Which biaxial strain in its plane gives Mo3Se2S4 (single layer) a mean nearest-neighbour distance of 2.4215 Å, within 0.0010 Å? To find out, we ran Stillinger-Weber calculations in LAMMPS 22 Jul 2025 at several settings. The calculations are restricted to the following settings: -1, -0.5, 0, +0.5 and +1 %.

The initial setting is 0 %, and it gives 2.4152 Å. With the value too low, the choice of the next setting follows from the fact that stretching a crystal usually moves its atoms apart. Accordingly, +0.5 % is tried next, and it yields 2.4208 Å. The search is therefore complete after two runs.